We search among 10 crystals that contain tin for one whose band gap equals 4.93 eV to within 0.20 eV. Each candidate is calculated in turn, using mBJ in VASP. Before these calculations, the crystal structures had been relaxed with a different method, namely PBEsol. Each candidate's mean atomic mass, known beforehand, appears in the table that follows.

| candidate | mean atomic mass (u) |
|---|---|
| SnSiO4 (C222_1) | 35 |
| TiSnPb2O6 (Imm2) | 68 |
| SnPbTeS (P2_1/m) | 121 |
| Si2GeSnC4 (Pm) | 37 |
| SiSn6O8 (P6_3mc) | 58 |
| Si3SnO8 (Imm2) | 28 |
| TiZn2SnO6 (R3) | 39 |
| Mg2SiSnO6 (R3) | 29 |
| Cu2WSnO6 (R-3) | 53 |
| Cu2GeSnO6 (R3) | 41 |

For crystals that contain tin, earlier results suggest that the mean atomic mass and the band gap tend to move in opposite directions: a higher mean atomic mass mostly comes with a smaller band gap. This guides the choice of candidates.

Taking SnPbTeS first, we obtain 0.51 eV.

Since the value lies below the target, we turn to a crystal with a lower mean atomic mass, namely SiSn6O8 with 58 u, and obtain 2.20 eV.

Being below the target, the result points toward a lower mean atomic mass, so we calculate Si3SnO8 (28 u) and find 4.85 eV.

Because this result meets the target of 4.93 eV within the tolerance, this crystal is the one the search was after.